**MgSiO3 (R-3): choosing the pressure to reach a target basal-plane thermal expansion coefficient at 300 K**

Using PET-OMAD-S in UPET 0.3.1, we look for the pressure at which the basal-plane thermal expansion coefficient at 300 K of MgSiO3 (R-3) equals 5.88 ×10⁻⁶/K to within 0.05 ×10⁻⁶/K. The choice is limited to 0, 3, 6 and 9 GPa. Runs at other settings are not possible.

The search begins at 0 GPa, with a result of 6.20 ×10⁻⁶/K. Because the first run already sat at the end of the range and came out too high, every remaining setting lies on one side of it. We therefore continued with 6 GPa and obtained 5.59 ×10⁻⁶/K. Drawing a straight line through the last two results, we expect the target at about 3.1 GPa. The nearest setting we can use is 3 GPa, and it gives 5.89 ×10⁻⁶/K. With this result inside the tolerance, the search is complete. It took three runs in total.

For reference, every run is collected in the following table in the order it was carried out.

| pressure (GPa) | basal-plane thermal expansion coefficient at 300 K (×10⁻⁶/K) |
|---|---|
| 0 | 6.20 |
| 6 | 5.59 |
| 3 | 5.89 |